Finding the biaxial strain in the (001) plane that gives TaAl3 (I4/mmm) a target density

The question is at which biaxial strain in the (001) plane the density of TaAl3 (I4/mmm) reaches 6.79 g/cm³, within 0.02 g/cm³. This is answered by calculations with HISS+SOC in the unnamed plane-wave code. Runs can only be performed at the following settings: -1, 0, +1 and +2 %.

Starting at -1 %, the result is 7.12 g/cm³. The value so far is too high. Since stretching a crystal usually lowers its density, the next run uses 0 %, which gives 7.00 g/cm³. A linear estimate from the last two runs puts the target at about +1.7 %. The closest setting available, +2 %, was used and gives 6.78 g/cm³. With this, the tolerance is satisfied and the search was stopped.